This search runs through 15 crystals that contain iron to find a net spin moment per atom of 0.87 μB, allowing 0.07 μB. Calculations with r2SCAN in GPAW 26.7.0 are done for one crystal at a time. Values of the density of states near the Fermi level from earlier calculations are given below for all candidates.

| candidate | DOS within 0.2 eV of the Fermi level (states/eV per atom) |
|---|---|
| Fe3Pt (Cu3Au type) | 0.947 |
| LuFe2BiO6 (P4/mmm) | 0.355 |
| FeNi (P4/mmm) | 0.609 |
| AlInFe4B4 (Cmmm) | 0.173 |
| FeO (rock salt) | 0.595 |
| FePtB (Fmmm) | 0.374 |
| FeRh (CsCl type) | 0.796 |
| Fe3CoB4 (Pm) | 0.575 |
| FeRu (CsCl type) | 1.068 |
| SrTiFe2O6 (P4/mmm) | 0.383 |
| GaFe3 (Cu3Au type) | 0.393 |
| Fe2CoGe (F-43m) | 0.677 |
| FeRuSb2O6 (Cm) | 0.226 |
| Fe3Co2Ni (P-3m1) | 1.132 |
| Fe3SO6 (R3) | 0.516 |

Among crystals that contain iron, a higher density of states near the Fermi level has mostly gone with a larger net spin moment per atom in earlier results. The choice of candidates follows this.

For the first candidate, Fe3Pt, the calculated net spin moment per atom is 2.34 μB. To bring the value down, a candidate with a lower density of states near the Fermi level is taken: LuFe2BiO6, at 0.355 states/eV per atom. The result is 0.77 μB. The last two results, taken on a straight line, point to a density of states near the Fermi level near 0.393 states/eV per atom. The next candidate is therefore GaFe3, at 0.393 states/eV per atom, which gives 1.82 μB. Since the value is too high, the search moves to a lower density of states near the Fermi level. FePtB, with 0.374 states/eV per atom, gives 0.93 μB. This is the crystal sought. The search ends after four runs.